### Selecting one of the crystals of space group P-6m2 by Fermi velocity

Among 14 crystals of space group P-6m2, I searched for one with a Fermi velocity within 0.20 ×10⁵ m/s of 11.72 ×10⁵ m/s, calculating the candidates one at a time with SCAN in VASP. All calculations start from structures that I relaxed earlier with PBEsol. I already had the mean atomic mass for each candidate, as given below.

```
candidate,mean atomic mass (u)
AlAu2Sn,134.9
CrWN2,66.0
MgNiAsCl,48.3
HfVN2,64.4
CoRu3,90.5
HfNbN2,74.9
In2CoCu,88.0
WMoN2,77.0
HfTaN2,96.9
ZrWC2,74.8
ZrMoN2,53.8
Fe2CoNi,57.3
TaWN2,98.2
ZrCrN2,42.8
```

For crystals of space group P-6m2, earlier results indicate that a higher mean atomic mass mostly goes with a higher Fermi velocity, and I chose the candidates with this in mind.

My first calculation was for Fe2CoNi. The result is 2.64 ×10⁵ m/s. Too low, so I looked for a higher mean atomic mass and took TaWN2 (98.2 u). The result is 5.84 ×10⁵ m/s. Since the result is too low, the next candidate has a higher mean atomic mass. I chose AlAu2Sn (134.9 u), which gives 11.66 ×10⁵ m/s. This crystal meets the target of 11.72 ×10⁵ m/s, and I ended the search here.